Volume per atom of Ta2O5 (Cmmm) as a function of biaxial strain in the (001) plane

For Ta2O5 (Cmmm), which biaxial strain in the (001) plane gives a volume per atom of 14.228 Å³? Within 0.030 Å³ is close enough. Calculations with PBE in CP2K will tell. Runs are only possible at 0, +0.75, +1.5 and +2.25 %.

A first calculation at 0 % gives 13.821 Å³.
The current value is too low. It is known that stretching a crystal usually gives it more volume. This points towards +1.5 %, which gives 14.215 Å³.
The result of 14.215 Å³ at +1.5 % is within tolerance. That took two runs in all.